This page records a search among 14 crystals that contain sulfur for a density of 6.795 g/cm³ (tolerance 0.100 g/cm³). Each candidate was calculated individually with rVV10 as implemented in VASP 6.6.1. The following table gives the previously known mean atomic mass for every candidate.

| candidate | structure | mean atomic mass (u) |
|---|---|---|
| Zr3SeS5 | R3 | 56.99 |
| H2C6S2I2O | P-1 | 31.38 |
| HfSnSe2S2 | P3m1 | 86.54 |
| ScGe2SbS5 | P3m1 | 52.48 |
| ZrTiS4 | P-3m1 | 44.56 |
| ZrNbTe2S2 | P-6m2 | 83.91 |
| PbS | rock salt | 119.63 |
| NbVS4 | P-6m2 | 45.35 |
| WMoTeS3 | P2_1/m | 83.93 |
| ZrS2 | R-3m | 51.78 |
| GeSnSeS3 | P3m1 | 61.08 |
| GeSb2S4 | R-3m | 63.48 |
| YTlS2 | R-3m | 89.35 |
| TiWTe2S2 | P-6m2 | 91.84 |

For crystals that contain sulfur, earlier results indicate that the density is mostly higher where the mean atomic mass is higher. The choice of candidates follows this tendency. A first calculation on ZrS2 yields 3.699 g/cm³. The value lies below the target. PbS, whose mean atomic mass is higher at 119.63 u, is therefore calculated next and gives 7.229 g/cm³. The value lies above the target. TiWTe2S2, whose mean atomic mass is lower at 91.84 u, is therefore calculated next and gives 6.768 g/cm³. The result falls within the tolerance, so this crystal is the one that was looked for, and the search ends after three runs.